In this protocol the biaxial strain in the (001) plane is varied until the mean nearest-neighbour distance of AlGa5P6 (Cm), calculated with PBEsol in ABINIT, matches 2.3712 Å within 0.0010 Å. The setup permits computations at 0, +1.5, +3 and +4.5 %, and no further settings are included in the series.

Starting at 0 %, we obtain 2.3553 Å. As the current result is too low and stretching a crystal usually moves its atoms apart, the search continues on the side this indicates, with +3 %. That run gives 2.3707 Å. The run at +3 % gives 2.3707 Å, which is within the tolerance, so the search is complete after two runs.